A crystal is sought among 9 crystals of two elements whose estimated Vickers hardness lies within 1 GPa of 40 GPa. The candidates are calculated in turn with PET-MAD-S 1.6+D3(BJ), run in UPET 0.3.1.

The bulk modulus of each candidate is known from earlier calculations and is listed below.

| candidate | structure | bulk modulus (GPa) |
|---|---|---|
| SnC | zinc blende | 137.6 |
| AlSb | zinc blende | 52.2 |
| Ge3N4 | Fd-3m | 241.2 |
| AlSb | wurtzite | 53.1 |
| BN | wurtzite | 368.9 |
| Sn3N4 | Fd-3m | 191.5 |
| Si3N4 | Fd-3m | 296.7 |
| SiC | zinc blende | 207.7 |
| GaP | wurtzite | 82.8 |

The choice is guided by a trend seen in earlier results for crystals of two elements: where the bulk modulus is higher, the estimated Vickers hardness is mostly higher.

1. We start with AlSb (wurtzite), which gives 4 GPa.
2. The last value is too low. Choosing a higher bulk modulus leads to Si3N4, with a bulk modulus of 296.7 GPa, which gives 40 GPa.

Its result lies within the tolerance, so this is the crystal that was looked for.